## Search over the biaxial strain in the (001) plane for a target density of KNiF3 (cubic perovskite)

To locate the biaxial strain in the (001) plane giving a density of 3.94 g/cm³ (within 0.02 g/cm³) for KNiF3 (cubic perovskite), a series of r2SCAN calculations was run in the unnamed plane-wave code. The grid of settings comprised -3, -1.5, 0, +1.5 and +3 % only.

A first calculation was made at 0 % and gave 4.03 g/cm³.

The result was too high. It is known that stretching a crystal usually lowers its density. The search therefore moved to +1.5 %, and this run gave 3.94 g/cm³. This agreed with the target of 3.94 g/cm³ within the tolerance, and no more runs were needed after two runs.